The net spin moment per atom across crystals that contain platinum and how to locate a target value

Using SIESTA 5.4.2 with PBEsol, we calculate the net spin moment per atom of one candidate at a time until one of the 12 crystals that contain platinum comes within 0.04 μB of 0.55 μB. Before these calculations, the structures had been relaxed with PBE, which is not the method used for the values here.

The following table gives the density of states near the Fermi level for each candidate, as obtained in earlier calculations.

| candidate | DOS within 0.2 eV of the Fermi level (states/eV per atom) |
|---|---|
| Fe4CoNi4Pt (Pm) | 0.78 |
| FeNi6Pt (Pmm2) | 1.32 |
| Fe2Pd3Pt3 (P4mm) | 0.91 |
| Fe2Cu3Pt2 (I4/mmm) | 0.56 |
| Fe4Ni3Pt (C2/m) | 0.64 |
| CoNi2Pt (C2/m) | 1.30 |
| Ni3Pt (C2/m) | 1.63 |
| MnFeCoPt (Pmmm) | 0.78 |
| NiPt (P4/mmm) | 1.54 |
| MnFePd5Pt (Pmmm) | 0.76 |
| FeCoNi5Pt (P4/mmm) | 1.18 |
| Co2PdPt (Pmmm) | 1.28 |

The search is guided by a trend seen in earlier results for crystals that contain platinum, where a higher density of states near the Fermi level mostly goes with a smaller net spin moment per atom. For Fe2Cu3Pt2, our first candidate, the calculation gives 0.88 μB. The result is above the target, so the next candidate should have a higher density of states near the Fermi level. We take Fe4CoNi4Pt, whose density of states near the Fermi level is 0.78 states/eV per atom, and get 1.55 μB. With Fe4CoNi4Pt, the result moved away from the target although the density of states near the Fermi level pointed the other way. We take this into account and go on. Since we are above the target, we move to a higher density of states near the Fermi level. The candidate is NiPt (1.54 states/eV per atom), and it gives 0.55 μB. This crystal is the one we were looking for, since its result lies within the tolerance of the target.